The task is to find the share of Se replaced by S at which the band gap of As2Se3 (single layer) reaches 1.71 eV, within 0.03 eV. This is answered by calculations with revTPSS in VASP. Prior to the calculations, each crystal structure had been relaxed with PBEsol. The settings for which runs can be made are limited to 0, 33.3, 50, 83.3 and 100 %. Values between or beyond these cannot be calculated.

The initial calculation at 100 % yields 2.16 eV.

The first run, at the extreme setting, gave a value that was too high, which leaves only one direction open. The run at 50 % comes next and yields 1.81 eV.

A straight line through the last two runs reaches the target at about 36 %. The nearest available setting is 33.3 %, which gives 1.70 eV.

The target is thus met within the tolerance, and the search concludes after three runs.